To find the biaxial strain in the (001) plane at which the volume per atom of Fe2NiB (I-4) comes to 9.182 Å³ within 0.010 Å³, we ran PBEsol calculations in VASP. Only the settings 0, +0.5, +1 and +1.5 % were available for the runs.

The first run, at 0 %, gave 9.144 Å³. Because stretching a crystal usually gives it more volume and the last result was too low, the next setting followed directly: +1 %. Its run gave 9.266 Å³. Drawing a straight line through the last two results put the target near +0.31 %. The closest setting we could use was +0.5 %. It gave 9.204 Å³. Results for 0 % and +0.5 %, two neighbouring settings, enclosed the target of 9.182 Å³. Both lay outside the tolerance, so the search stopped without a match. Of the two, +0.5 % was closer with 9.204 Å³, and a linear estimate put the target at about +0.32 %.